### Which pressure gives Sr2ZrSnO6 (Amm2) the desired minimum direct gap

Target: a minimum direct gap of 2.750 eV for Sr2ZrSnO6 (Amm2), within 0.020 eV. Setting: pressure. Method: vdW-DF-C09 in SIESTA. Structural relaxation was done separately, with PBE. Calculations are available only at 0, 2, 4 and 8 GPa.

Run one uses 0 GPa and gives 2.501 eV. The search began at an end of the available settings. That result falls short of the target. The next candidate is 4 GPa, on the only side left. It yields 2.749 eV. The result lies within the tolerance. The search ends after two runs.